The target is a density of 9.090 g/cm³ for TaW3Si8 (Pmmm), within 0.020 g/cm³. I varied the biaxial strain in the (001) plane and calculated each setting with SevenNet-l3i5 in SevenNet. The settings available to me are 0, +1, +2 and +3 %, and nothing in between.

Starting at 0 %, I got 9.499 g/cm³. Right now the value is too high. Since stretching a crystal usually lowers its density, I moved to +2 %. The value there is 9.220 g/cm³. A straight line through the last two runs reaches the target at about +2.9 %. The nearest available setting is +3 %, which gives 9.081 g/cm³. That result meets the target within the tolerance. No further runs are needed.